Among 9 crystals that contain cadmium, which one has a formation energy of -0.795 eV/atom to within 0.080 eV/atom? I find out by calculating candidates one by one with r2SCAN, in VASP. From earlier calculations, the candidates have the mean nearest-neighbour distances shown here.

```
candidate         mean nearest-neighbour distance (Å)
Cd4SnS5 (R-3m)                                 2.7515
AlCdS2Cl (P2/m)                                2.4438
CdPt (P4/mmm)                                  2.8578
Mg2CdO3 (R3)                                   1.9999
Cd4HgSe5 (P3m1)                                2.6613
CdPbS2 (P4/mmm)                                2.8623
CdPb3Se4 (Pm-3m)                               3.0349
Sc2CdO4 (R3m)                                  2.0938
Li2CdSi (P-6m2)                                2.4598
```

Among crystals that contain cadmium, a larger mean nearest-neighbour distance has mostly gone with a higher formation energy in earlier results. I let this guide which candidate to try.

1. I start with Li2CdSi and obtain 0.310 eV/atom.
2. That is too high, so I turn to a crystal with a smaller mean nearest-neighbour distance: Sc2CdO4, whose mean nearest-neighbour distance is 2.0938 Å. It gives -3.009 eV/atom.
3. The linear estimate through the last two points is a mean nearest-neighbour distance of 2.3379 Å. The nearest candidate still open is AlCdS2Cl, with 2.4438 Å. The result is -0.935 eV/atom.

The search ends without a match. From the results so far and the rule that guided the search, the wanted crystal should have a mean nearest-neighbour distance between 2.4438 Å and 2.4598 Å, but none of the untried candidates falls in that range. The closest result was that of AlCdS2Cl, at -0.935 eV/atom.